To find which of 12 crystals of space group P3m1 that contain palladium had a net spin moment per atom of 0.97 μB (tolerance 0.06 μB), I calculated the net spin moment per atom candidate by candidate using VASP with PBEsol. Values of volume per atom for all candidates were available from earlier calculations, as follows:

| candidate | volume per atom (Å³) |
|---|---|
| MnFePd9Pt | 14.34 |
| Ni3Cu3Ag2Pd4 | 13.21 |
| CoAg5Pd3Sn3 | 16.76 |
| Co2Ni3Pd | 11.23 |
| In3Co3Ni2Pd4 | 14.17 |
| Fe2Co3Pd | 11.55 |
| Co3Cu2Pd | 11.56 |
| NiAuPd2 | 14.32 |
| CoPdPt | 13.57 |
| FeCoPd | 12.35 |
| CoNiPd | 12.00 |
| Co5Pd3SiGe3 | 12.44 |

Among crystals of space group P3m1 that contain palladium, earlier results showed volume per atom and net spin moment per atom mostly moving in opposite directions: a larger volume per atom usually meant a smaller net spin moment per atom. This guided the choice.

The first candidate was Co5Pd3SiGe3, and its net spin moment per atom came out as 0.13 μB. That was too low, so I took a crystal with a smaller volume per atom next: Fe2Co3Pd, with a volume per atom of 11.55 Å³. It gave 1.73 μB. A linear estimate from the previous two results put the target at a volume per atom near 11.97 Å³. Next was CoNiPd, whose volume per atom of 12.00 Å³ was the closest left, and it came out at 0.92 μB. That was within the tolerance of the target, so this crystal was the one I was looking for.